Among 12 crystals of space group C2/m, we looked for one with a density of 6.31 g/cm³, within 0.20 g/cm³. The density was calculated with LDA in GPAW, candidate by candidate.

The table below lists the known mean atomic mass of each candidate.

| candidate | mean atomic mass (u) |
|---|---|
| GaSe | 74.35 |
| RuWSi4 | 66.21 |
| NbVGa6 | 70.27 |
| ZrHf3Se8 | 104.87 |
| AlCu3Rh2O6 | 43.29 |
| Al2O3 | 20.39 |
| Ta2NbAl9 | 58.14 |
| In2Ge2O7 | 44.26 |
| AuSe | 137.97 |
| CeYCo4Si4 | 57.71 |
| CaMg2C3N6 | 17.40 |
| FeCoNi2 | 58.04 |

We relied on a trend seen in crystals of space group C2/m. Where the mean atomic mass was higher, the density was mostly higher too. The next candidate was picked on that basis.

1. We started with Al2O3. It gave 3.66 g/cm³.
2. The result was below the target. We chose Ta2NbAl9, whose mean atomic mass was higher at 58.14 u. It gave 6.33 g/cm³.

Ta2NbAl9 met the target with 6.33 g/cm³. We stopped after two runs.